# Finding a crystal with a given longitudinal speed of sound among crystals that contain silicon

I search 11 crystals that contain silicon for a longitudinal speed of sound of 3.004 km/s, within 0.100 km/s, calculating each candidate in turn with MACE-MPA-0+D3(BJ) in MACE 0.3.16. Below, each candidate is listed with its mean atomic mass, which I already have.

<table>
<tr><th>candidate</th><th>structure</th><th>mean atomic mass (u)</th></tr>
<tr><td>Sc2HfSiO7</td><td>Cm</td><td>37</td></tr>
<tr><td>Zn4SiGeSn2O12</td><td>R3</td><td>40</td></tr>
<tr><td>SiGe2SnO8</td><td>Pmmm</td><td>35</td></tr>
<tr><td>Ag2HgSiTe4</td><td>I-42m</td><td>119</td></tr>
<tr><td>SiGe2SnO8</td><td>Cmmm</td><td>35</td></tr>
<tr><td>Mg2TiSiO6</td><td>Cm</td><td>22</td></tr>
<tr><td>Mg2Si</td><td>antifluorite</td><td>26</td></tr>
<tr><td>Hf4Ti2SiGeO16</td><td>P-4m2</td><td>49</td></tr>
<tr><td>Mg6SiSn2</td><td>Immm</td><td>46</td></tr>
<tr><td>ZnGa6SiN8</td><td>Pm</td><td>39</td></tr>
<tr><td>ZrSiO4</td><td>F-43m</td><td>31</td></tr>
</table>

For crystals that contain silicon, earlier results link a higher mean atomic mass to a lower value of longitudinal speed of sound in most cases. I pick candidates with this in mind.

First I calculate Hf4Ti2SiGeO16 and get 6.636 km/s.

Above the target. A crystal with a higher mean atomic mass comes next, Ag2HgSiTe4 with 119 u, giving 2.968 km/s.

With this crystal the search is complete after two runs.